This search finds the pressure for which BN (P-6m2) reaches a band gap of 4.206 eV, with a tolerance of 0.010 eV. Runs use LDA in CP2K. Calculations can be set up at 0, 2, 4 and 8 GPa and at no other settings.

At 0 GPa, the result is 4.241 eV.

The first run already used a setting at the end of the range, and its value came out too high. That leaves only the settings on one side of it, so the next run uses 4 GPa. It gives 4.099 eV.

Next is 2 GPa, between 0 GPa and 4 GPa, which bracket the target. It gives 4.186 eV.

Look at 0 GPa and 2 GPa. No other setting lies between them. The target of 4.206 eV falls between their results. But both results miss the tolerance. So the search ends with 2 GPa as the closest, at 4.186 eV. Drawing a straight line between the two results gives about 1.3 GPa.